This section determines, by GFN1-xTB calculations in tblite, the biaxial strain in the (010) plane for which the mean nearest-neighbour distance of Ga2O3 (C2/m) is 1.888 Å, within 0.001 Å. Results may be obtained at -0.5, 0, +0.5 and +1 %, but not at intermediate or other settings.

The initial run is made at 0 % and gives 1.881 Å.

At this stage the result was too low. It is known that stretching a crystal usually moves its atoms apart. Accordingly, the search moved to +1 %, where the calculated value was 1.888 Å. This satisfies the tolerance. In total the search comprised two runs.